## Which biaxial strain in the (10-10) plane yields the wanted in-plane stress for CuScO2 (P6_3/mmc)

Runs with PET-OMat-S+D3(BJ) in UPET 0.3.1 search for the biaxial strain in the (10-10) plane that brings the in-plane stress of CuScO2 (P6_3/mmc) to -3.8 GPa, within 0.8 GPa. The available settings are -2.4, -1.2, +1.2 and +2.4 %, and nothing in between can be run.

A first calculation at -2.4 % returns -8.5 GPa. Current value: too low. It is known that more stretching needs more tensile stress. Accordingly, +1.2 % comes next and gives 3.8 GPa. Drawing a straight line through the last two results puts the target at about -1.0 %. The run at -1.2 %, the nearest setting, gives -4.0 GPa. That is within the tolerance of the target, so the search ends.